The aim is to find, among 11 crystals that contain aluminium, a crystal whose transverse speed of sound is 2.2 km/s to within 0.1 km/s. Candidates were calculated one after another using MACE-MPA-0+D3(BJ) in MACE. The following table gives the previously known mean atomic mass for every candidate.

<table>
<tr><th>candidate</th><th>structure</th><th>mean atomic mass (u)</th></tr>
<tr><td>GaAlAs2</td><td>P-4m2</td><td>62</td></tr>
<tr><td>AlInSe3</td><td>R32</td><td>76</td></tr>
<tr><td>Al2Ga6P7N</td><td>Pm</td><td>44</td></tr>
<tr><td>Al2GaInSb4</td><td>P-4m2</td><td>91</td></tr>
<tr><td>AlGaCu2O4</td><td>P-3m1</td><td>36</td></tr>
<tr><td>AlGaCu2O4</td><td>Pnnm</td><td>36</td></tr>
<tr><td>ScAlGaN3</td><td>P3m1</td><td>31</td></tr>
<tr><td>Al5GaN6</td><td>P31m</td><td>24</td></tr>
<tr><td>Al2GaInO6</td><td>P-3m1</td><td>33</td></tr>
<tr><td>Al4Sb3As</td><td>P-43m</td><td>69</td></tr>
<tr><td>AlGaIn2O6</td><td>P-3m1</td><td>42</td></tr>
</table>

For crystals that contain aluminium, earlier results indicate that the transverse speed of sound is mostly lower where the mean atomic mass is higher. The choice of candidates follows this tendency.

1. The search begins with AlGaCu2O4 (P-3m1), which gives 3.4 km/s.
2. To lower the result, a candidate with a higher mean atomic mass is needed. GaAlAs2, at 62 u, gives 2.8 km/s.
3. The last two results define a straight line. It reaches the target at a mean atomic mass of about 88 u. Among those left, Al2GaInSb4 is closest, at 91 u, and gives 2.2 km/s.

The result falls within the tolerance, so this crystal is the one that was looked for, and the search ends after three runs.